Among 10 point defects in crystals that contain lead, we look for a defect formation energy of 2.854 eV within 0.100 eV, computing each candidate with PBEsol in GPAW.

Before the search starts, we list the outward shift of the neighbours of each candidate from earlier calculations.

| candidate | crystal structure | defect | mean outward shift of neighbours (Å) |
|---|---|---|---|
| SnPb2Se3 | P-3m1 | Sn vacancy, cell of 23 atoms | -0.005 |
| SnPb3Te4 | Pm-3m | Pb vacancy, cell of 31 atoms | -0.023 |
| SnPb3TeSe2S | Pmmm | Te-on-S antisite, cell of 32 atoms | 0.122 |
| LaPbB12 | P4/mmm | B vacancy (site 2 of 3), cell of 27 atoms | 0.007 |
| PbS2 | I4/mcm | Pb vacancy, cell of 23 atoms | 0.026 |
| PbBi2Se4 | – | Bi vacancy, sheet, cell of 27 atoms | 0.256 |
| Si3SnPbC3 | – | Si-on-C antisite (site 2 of 3), sheet, cell of 32 atoms | 0.321 |
| SiGe2Pb | R3m | Ge vacancy (next to 3 Pb and 1 Si), cell of 27 atoms | -0.443 |
| SiPbC2 | P3m1 | Si vacancy (site 2 of 3), cell of 35 atoms | 0.408 |
| Pb2TeSe | C2/m | Pb-on-Te antisite (site 2 of 2), cell of 24 atoms | -0.051 |

For point defects in crystals that contain lead, earlier results link a larger outward shift of the neighbours with a higher defect formation energy in most cases. The next choice relies on this.

We begin with the Pb vacancy in PbS2 and find 0.619 eV.

Since the result is too low, we go to a larger outward shift of the neighbours: the Si-on-C antisite in Si3SnPbC3, at 0.321 Å, gives 2.419 eV.

From a linear estimate through the last two points, the target lies at an outward shift of the neighbours of about 0.392 Å. The Si vacancy in SiPbC2, at 0.408 Å, comes closest and returns 6.253 eV.

The search ends here without a match. The results so far and the search rule place the wanted outward shift of the neighbours between 0.321 Å and 0.408 Å, but none of the untried candidates falls in that range. The closest value comes from the Si-on-C antisite in Si3SnPbC3, at 2.419 eV.